The question now is which of 9 crystals of space group C2/m has a mean nearest-neighbour distance of 2.45 Å, to within 0.03 Å. I calculate the mean nearest-neighbour distance with PBEsol in the unnamed plane-wave code, one candidate at a time.

I already know the mean atomic mass of all candidates. Here it is:

\begin{tabular}{lr}
\hline
candidate & mean atomic mass (u) \\
\hline
Nb2Mo3 & 94.73 \\
Al3InN4 & 31.47 \\
TaCo2N3 & 56.81 \\
CdSn5Se6 & 98.32 \\
Ti6Al5Ga & 40.99 \\
Ta2I & 162.93 \\
Pb7SeS6 & 122.98 \\
Mn3As2 & 62.93 \\
K2WO4 & 46.58 \\
\hline
\end{tabular}

Earlier results for crystals of space group C2/m show that those with a higher mean atomic mass mostly have a larger mean nearest-neighbour distance. I use this to guide my choice.

My first choice is TaCo2N3, with a result of 2.02 Å. Too low, then. I move to CdSn5Se6, whose mean atomic mass is higher at 98.32 u, and get 2.89 Å. Drawing a straight line through the two latest points, I expect the target at a mean atomic mass of about 77.33 u. I take Mn3As2, at 62.93 u, the nearest one left, and obtain 2.41 Å. Since the value lies below the target, I choose a crystal with a higher mean atomic mass. This is Nb2Mo3 (94.73 u), which gives 2.73 Å. This is where the search ends without a match. The rule and the results both point to a mean atomic mass between 62.93 u and 94.73 u, and no untried candidate has one there. The nearest result belongs to Mn3As2, at 2.41 Å.